The share of Sc replaced by Y at which ScN (rock salt) has a mean nearest-neighbour distance of 2.288 Å (tolerance 0.010 Å) is determined from a series of PET-OMAD-S calculations with UPET. Calculations are available only at 0, 25, 50, 75 and 100 %.

At 75 %, the calculation yields 2.386 Å.

This is too high. The direction of the dependence is not yet known, so a second run is made at 25 %. It gives 2.290 Å. This meets the target within the tolerance. No further runs were made.